Target: a volume per atom of 19.41 Å³ for ZnS (P6_3mc), within 0.03 Å³. Variable: biaxial strain in the (11-20) plane. Method: PBEsol in the unnamed code. The available settings are limited to -0.8, 0, +0.8 and +1.6 %.

At -0.8 % the result is 19.04 Å³. Stretching a crystal usually gives it more volume. With the value too low, the next run uses +0.8 % and gives 19.40 Å³. The result lies within tolerance. Total: two runs.